# The density of TaSi3C4 (P3m1) as a function of the strain along [0001] under uniaxial stress

We want to find the strain along [0001] under uniaxial stress at which the density of TaSi3C4 (P3m1) reaches 5.624 g/cm³, within 0.006 g/cm³. To answer this, we run PBE calculations in VASP. Keep in mind that runs are possible at -1.6, -0.8, 0, +0.8 and +1.6 % and at no other settings.

At 0 %, the first calculation yields 5.648 g/cm³.

The result is too high. Physics helps with the next choice here: stretching a crystal usually lowers its density. Following this, we move to +1.6 %, which gives 5.590 g/cm³.

If we draw a straight line through the last two results, it meets the target near +0.66 %. We therefore run at +0.8 %, the closest available setting, and obtain 5.620 g/cm³.

This value is close enough to the target, so the search is finished.